### Finding the biaxial strain in the (001) plane that gives TaAlO4 (I-4m2) a chosen volume per atom

At what biaxial strain in the (001) plane does the volume per atom of TaAlO4 (I-4m2) reach 11.534 Å³, within 0.010 Å³? We answer this with calculations using PBE in CP2K. Only the following settings are available for runs: -3, -2, -1 and 0 %.

The first run, at 0 %, gives 11.628 Å³. At this stage the value is too high. Physics helps with the next step: stretching a crystal usually gives it more volume. We therefore choose -1 %, which gives 11.530 Å³. Since this is within the tolerance, the search is finished after two runs. Interpolated between the runs, the value would equal 11.534 Å³ at roughly -0.96 %.